For Al2In3Sb3As2 (R3m), the biaxial strain in the (0001) plane yielding a mean nearest-neighbour distance of 2.6759 Å to within 0.0020 Å is sought. PET-OMat-S calculations with UPET are used for this purpose. The accessible settings were limited to -2, -1, 0, +1 and +2 %, and no intermediate values were considered.

A value of 2.6674 Å results from the initial calculation at 0 %.

The value obtained so far was too low. Since stretching a crystal usually moves its atoms apart, the search was moved to +1 %, where 2.6762 Å was obtained.

With this value, the target of 2.6759 Å is reached within the tolerance after two runs, and the search was stopped.

If the runs are interpolated, exactly 2.6759 Å is reached at about +0.97 %.